Using PET-OMat-S in UPET 0.3.1, I calculated the minimum optical phonon frequency for one candidate at a time, to find which of 14 crystals of space group I-42d reaches 68 cm⁻¹ within 4 cm⁻¹. From earlier calculations, the bulk modulus of every candidate is already known. The values are as follows.

```
candidate  bulk modulus (GPa)
LiInS2                  36.86
ZnSiAs2                 66.81
SnSe2                    8.33
LiAlS2                  45.72
AlGaBi2                 35.33
ZnGeAs2                 57.28
ScInN2                 125.49
MgHfAs2                 54.06
MgGeN2                 143.52
Si2PbN4                173.46
In2AsP                  52.51
LiGaS2                  43.97
MgHgS2                  52.48
MgHgTe2                 34.71
```

For crystals of space group I-42d, earlier results indicate that the minimum optical phonon frequency is mostly higher where the bulk modulus is higher. The choice of candidates followed this.

I began with SnSe2, whose minimum optical phonon frequency came out as 37 cm⁻¹.

That is too low, so I took a crystal with a higher bulk modulus next: MgHgTe2, with a bulk modulus of 34.71 GPa. It gave 27 cm⁻¹.

This went against the rule of thumb: with MgHgTe2, the value moved further from the target. Evidently the bulk modulus is not the only factor, and I continued. As the value was too low, I moved to ZnSiAs2, whose bulk modulus of 66.81 GPa is higher. It gave 80 cm⁻¹.

Joining the last two results by a straight line suggests a bulk modulus of about 59.54 GPa. I took ZnGeAs2 (57.28 GPa), the nearest of those left, and obtained 70 cm⁻¹.

This crystal is therefore the one sought, found after four runs.